# Locating a target formation energy among crystals that contain hafnium

Which of 16 crystals that contain hafnium has a formation energy of -0.8740 eV/atom, within 0.1000 eV/atom? The formation energy is calculated with SevenNet-l3i5+D3(BJ) in SevenNet 0.13.0 for one candidate at a time.

For each candidate the volume per atom is already known from earlier work of this kind and appears in the table that follows.

```
candidate   structure  volume per atom (Å³)
Hf3TiS8          P2/m                20.804
SrHfS3           P4mm                24.246
ZrHfPb2O6         R3m                14.658
Hf2SiGeO8       I-4m2                11.252
HfZn2PbO6          R3                12.080
Sr2HfPbO6      P4/mmm                14.672
Hf4SeS7          P3m1                22.017
Ca2ZrHfO6      P4/mmm                13.907
Sr2HfTiO6        I4/m                12.831
Hf2NiPtGe2      P-4m2                17.760
ZrHf3S8          R-3m                22.155
ZrHfO4         P2_1/m                11.268
ZrHf3O8            P1                11.605
Zr3HfS8         P-4m2                20.532
SrHf2PbO6      P4/mmm                14.054
HfSnSe3S         P3m1                24.547
```

Since earlier results for crystals that contain hafnium mostly pair a larger volume per atom with a higher formation energy, the candidates are chosen accordingly. Zr3HfS8 is taken first, with a result of -1.4797 eV/atom. Since the value is too low, HfSnSe3S is chosen next for its larger volume per atom of 24.547 Å³. It yields -0.9391 eV/atom. This crystal is therefore the one sought, and the search ends.